Selecting among crystals that contain terbium by formation energy

Which of 11 crystals that contain terbium reaches a formation energy of −0.4907 eV/atom, within 0.0200 eV/atom? Candidates are calculated one after another with PBEsol in the unnamed plane-wave code. The candidates and their mean nearest-neighbour distances, from earlier calculations:

| candidate | mean nearest-neighbour distance (Å) |
|---|---|
| LaTbFeCo3 (R3m) | 2.56 |
| TbYAl8 (Imm2) | 2.76 |
| LaTbFe3Co (R3m) | 2.65 |
| LaTbFe4 (F-43m) | 2.67 |
| LaTbCo4 (F-43m) | 2.63 |
| TbAl4 (Imma) | 2.76 |
| TbYZr2Cu4Ru4 (P3m1) | 2.68 |
| LaTbFe2Co2 (Imm2) | 2.60 |
| TbYZn4 (P6/mmm) | 2.72 |
| TbYGa4 (P6/mmm) | 2.65 |
| TbYAl4 (P6/mmm) | 2.78 |

Earlier results for crystals that contain terbium show that those with a larger mean nearest-neighbour distance mostly have a lower formation energy. This guides the choice of the next candidate. Candidate one, TbYZn4, yields −0.3778 eV/atom. TbYAl8 follows, chosen for its larger mean nearest-neighbour distance of 2.76 Å. Result: −0.3629 eV/atom. TbYAl8 shifted the value the wrong way. Mean nearest-neighbour distance does not account for everything here. To bring the value down, TbYAl4 (mean nearest-neighbour distance 2.78 Å, so larger) is tried: −0.4959 eV/atom. This is close enough to −0.4907 eV/atom. The crystal sought has been found after three runs.